**Selection from crystals that contain niobium by formation energy**

Which of 9 crystals that contain niobium has a formation energy of -1.232 eV/atom, within 0.050 eV/atom? The formation energy is calculated for one candidate at a time with PET-OMat-S in UPET 0.3.1. The table lists the mean nearest-neighbour distance of every candidate, taken from earlier calculations.

```
candidate          mean nearest-neighbour distance (Å)
HfTaNb2N4 (P3m1)                                2.2219
Na3NbS4 (I-43m)                                 2.5472
NbSi (Cmmm)                                     2.6032
Ti2NbMoSi8 (C222)                               2.5259
NbP (zinc blende)                               2.4210
Ti3NbSi3Ge (Pm)                                 2.5993
TaNb2B2 (P4/mbm)                                2.2423
LiNb (CsCl type)                                2.7108
ZrTiNb2N4 (R3m)                                 2.1994
```

Trend from earlier results, limited to crystals that contain niobium: larger mean nearest-neighbour distance, mostly higher formation energy. Candidates are picked accordingly.

Starting with NbSi gives a formation energy of -0.308 eV/atom. This is too high, so the next candidate has a smaller mean nearest-neighbour distance: TaNb2B2, with 2.2423 Å. It gives -0.646 eV/atom. Since the value is above the target, a candidate with a smaller mean nearest-neighbour distance follows: ZrTiNb2N4, at 2.1994 Å. Result: -1.348 eV/atom. Joining the last two results by a straight line, the target corresponds to a mean nearest-neighbour distance near 2.2065 Å. Next is HfTaNb2N4, at 2.2219 Å, giving -1.247 eV/atom. This is the crystal that was looked for, after four runs.